For AlGaInAs3 (Pm), we look for the share of As replaced by Sb that gives a lattice parameter a of 7.685 Å within 0.030 Å. Each run is a calculation with PET-OMat-S+D3(BJ) in UPET. The setup permits calculations at 0, 33.3, 66.7, 83.3 and 100 %, and no other values can be chosen.

The run at 66.7 % serves as a starting point and gives 7.517 Å. The value is below the target, and one run alone does not indicate the direction of change. A second run at 100 % gives 7.682 Å. The result falls within the tolerance, and the search stops after two runs.